We have 8 crystals of space group C2/c and want one with a band gap of 1.11 eV, allowing 0.10 eV. Calculations with r2SCAN in VASP are made for one candidate at a time. Below is the formation energy of each candidate, taken from earlier calculations.

| candidate | formation energy (eV/atom) |
|---|---|
| HfPt2SnS8 | -0.764 |
| PtP2 | -0.684 |
| SrSe2C2N2 | -0.467 |
| NiP2 | -0.419 |
| Mn5C2 | 0.215 |
| MgVF5 | -3.500 |
| PdP2 | -0.504 |
| CaSi2O5 | -3.152 |

For crystals of space group C2/c, earlier results suggest that formation energy and band gap mostly move in opposite directions. A candidate with a higher formation energy is therefore likely to have a smaller band gap, and we choose accordingly.

1. We begin with PtP2, for which the calculation gives 0.25 eV.
2. The value lies below the target. Moving to a lower formation energy, we calculate HfPt2SnS8, whose formation energy is -0.764 eV/atom, and get 1.09 eV.

The search is finished, since this crystal comes close enough to 1.11 eV. It took two runs.